We have 11 sheets that contain zirconium and want one with a work function of 4.8 eV, give or take 0.1 eV. The work function is obtained from PBE calculations in VASP, for one candidate after another.

From earlier calculations, the candidates have these values of mean nearest-neighbour distance:

```
candidate      mean nearest-neighbour distance (Å)
ZrTiTeSe3                                     2.63
Zr2Hf2Te5Se3                                  2.77
ZrTiPTe2                                      2.67
ZrTaSnSe2S4                                   2.54
ZrTiBi2Br2                                    2.79
ZrMoSe4                                       2.60
Zr2VSe2S4                                     2.50
ZrTaMoSe6                                     2.61
Zr2Hf2Te4Se3S                                 2.72
ZrVS4                                         2.43
ZrTe2                                         2.92
```

Earlier results for sheets that contain zirconium show that those with a larger mean nearest-neighbour distance mostly have a smaller work function. This guides the choice of the next candidate.

Our first choice is ZrTiBi2Br2. Its work function is 4.3 eV. Since this falls short, we choose a candidate with a smaller mean nearest-neighbour distance, namely ZrTiTeSe3 (2.63 Å). Its result is 5.1 eV. A straight line through the last two results puts the target at a mean nearest-neighbour distance of about 2.69 Å. Of the candidates left, ZrTiPTe2 comes nearest (2.67 Å), and it gives 5.0 eV. Fitting a straight line to the last two results gives a mean nearest-neighbour distance of about 2.75 Å for the target. The best match left is Zr2Hf2Te5Se3, with 2.77 Å, and it gives 4.9 eV. The search is therefore over: this crystal meets the requirement.